**Dependence of the in-plane stress of Fe5Co3NiPt (Amm2) on biaxial strain in the (001) plane**

The question addressed is at which biaxial strain in the (001) plane the in-plane stress of Fe5Co3NiPt (Amm2) comes to 0.31 GPa, within 0.02 GPa. It is answered with PET-OMat-S calculations in UPET. No settings other than -2, -1, +1 and +2 % can be used for runs.

A first run is made at +2 % and gives 0.37 GPa. The value obtained so far is too high. Since more stretching needs more tensile stress, +1 % was run next, and 0.31 GPa was obtained. The tolerance is met, and the search is concluded after two runs.